**Screening crystals that contain boron by minimum direct gap**

Which of 9 crystals that contain boron has a minimum direct gap of 1.02 eV, within 0.20 eV? The minimum direct gap is calculated with PBEsol in GPAW, one candidate at a time.

Known from earlier calculations, the mean nearest-neighbour distance of each candidate is given in the following table.

```
candidate         mean nearest-neighbour distance (Å)
LuBSe3 (R-3c)                                  2.1147
BN (zinc blende)                               1.5608
Al3BAs4 (Amm2)                                 2.2766
AlB5N6 (P3m1)                                  1.5744
B4SbAsP2 (Pmm2)                                2.0238
NaBH4 (Cmcm)                                   1.3975
B3SbAsP (Imm2)                                 2.0619
B6O (R-3m)                                     1.5739
BP (R-3m)                                      1.8607
```

To pick the next candidate, we use a trend seen in earlier results for crystals that contain boron: a larger mean nearest-neighbour distance mostly comes with a smaller minimum direct gap.

As a first candidate, NaBH4 gives 6.38 eV.

With the value above the target, LuBSe3 is chosen for its larger mean nearest-neighbour distance of 2.1147 Å. It yields 1.87 eV.

Taking a straight line through the last two points, the target falls at a mean nearest-neighbour distance of about 2.2499 Å. Nearest among the rest is Al3BAs4 at 2.2766 Å, giving 0.40 eV.

The search ends here with no crystal found. The results and the guiding rule indicate that reaching the target of 1.02 eV would need a mean nearest-neighbour distance between 2.1147 Å and 2.2766 Å. None of the remaining candidates has a mean nearest-neighbour distance in that interval. Closest was Al3BAs4, at 0.40 eV.